The question here is which of 8 crystals of space group P2/m has a maximum zone-centre phonon frequency without LO shift of 219.19 cm⁻¹, within 20.00 cm⁻¹. The maximum zone-centre phonon frequency without LO shift is calculated one candidate at a time with PBEsol in the unnamed plane-wave code.

The volume per atom of each candidate is already known from earlier calculations and is listed in the table below.

```json
[
  {"candidate": "SiGeSn2O8", "volume per atom (Å³)": 10.353},
  {"candidate": "NaScZn4P4", "volume per atom (Å³)": 17.319},
  {"candidate": "HfVMo2", "volume per atom (Å³)": 15.876},
  {"candidate": "TiTaMo2", "volume per atom (Å³)": 15.914},
  {"candidate": "TiRu3O8", "volume per atom (Å³)": 10.345},
  {"candidate": "Ta5Nb", "volume per atom (Å³)": 17.647},
  {"candidate": "NaScZn4N4", "volume per atom (Å³)": 11.235},
  {"candidate": "Nb2VRe", "volume per atom (Å³)": 15.505}
]
```

Among crystals of space group P2/m, the maximum zone-centre phonon frequency without LO shift has mostly been found to decrease as the volume per atom becomes larger in earlier results, so this helped decide which candidate to try next. Starting with SiGeSn2O8, the maximum zone-centre phonon frequency without LO shift comes out as 835.31 cm⁻¹. This is too high, so the next candidate has a larger volume per atom: Ta5Nb, with 17.647 Å³. It gives 173.85 cm⁻¹. A straight line through the two latest results points to a volume per atom near 17.147 Å³. The remaining candidate closest to this is NaScZn4P4 (17.319 Å³). The calculation yields 337.44 cm⁻¹. Taking the results so far together with the rule that guided the search, the crystal we were looking for should have a volume per atom between 17.319 Å³ and 17.647 Å³. None of the remaining candidates falls in that range, so the search ends here without a match. The closest result was that of Ta5Nb, at 173.85 cm⁻¹.